The question here is which of 14 chlorine-doped crystals has a change in volume per atom of 1.42 %, within 0.30 %. The change in volume per atom is calculated with PBE in VASP 6.6.1, for one candidate at a time. Earlier calculations provide the distance to the site's neighbours for every candidate, as collected below.

\begin{tabular}{lrrr}
\hline
candidate & crystal structure & defect & mean distance to neighbours (Å) \\
\hline
Cd2HgSeS2 & P3m1 & Cl-doped, cell of 36 atoms & 2.947 \\
FeS2 & Pnnm & Cl-doped, +2\% biaxial strain in the (001) plane, cell of 24 atoms & 2.399 \\
TaWMoN3 & P3m1 & Cl-doped, cell of 24 atoms & 2.442 \\
KI & rock salt & Cl-doped, cell of 32 atoms & 3.389 \\
ZrMoN2 & P-6m2 & Cl-doped, cell of 36 atoms & 2.593 \\
CrAgSe2 & R3m & Cl-doped, cell of 28 atoms & 2.985 \\
Cd3TeSeS & P3m1 & Cl-doped, cell of 36 atoms & 2.918 \\
Ag2O & Pn-3m & Cl-doped, cell of 24 atoms & 2.458 \\
Al2P3H3O9 & P6\_3/m & Cl-doped, cell of 34 atoms & 2.331 \\
NaTlO2 & R-3m & Cl-doped, cell of 28 atoms & 2.715 \\
CaSe & rock salt & Cl-doped, cell of 32 atoms & 3.051 \\
ZnHgTeS & R3m & Cl-doped, cell of 32 atoms & 3.021 \\
La3GaBr3 & Pm-3m & Cl-doped, cell of 28 atoms & 3.005 \\
Mg2ZnCdO4 & P4mm & Cl-doped, cell of 32 atoms & 2.635 \\
\hline
\end{tabular}

Earlier results for chlorine-doped crystals show that those with a larger distance to the site's neighbours mostly have a smaller change in volume per atom. This guides the choice among the candidates.

Taking Cl-doped Mg2ZnCdO4 as the first candidate, we obtain a change in volume per atom of 9.53 %.

Being too high, this points towards a larger distance to the site's neighbours. The candidate Cl-doped KI, with a distance to the site's neighbours of 3.389 Å, gives -1.82 %.

The last two results, read as a straight line, place the target at a distance to the site's neighbours of about 3.174 Å. This points to Cl-doped CaSe, the nearest of the remaining candidates at 3.051 Å, which gives -0.78 %.

Since the result falls short of the target, we turn to a smaller distance to the site's neighbours and take Cl-doped Cd2HgSeS2, with 2.947 Å, which gives 2.18 %.

A linear estimate through the last two points gives a distance to the site's neighbours of about 2.974 Å for the target. The remaining candidate closest to this is Cl-doped CrAgSe2, with 2.985 Å, and the calculation gives 1.26 %.

The value lies within the tolerance, so this is the crystal the search was meant to find.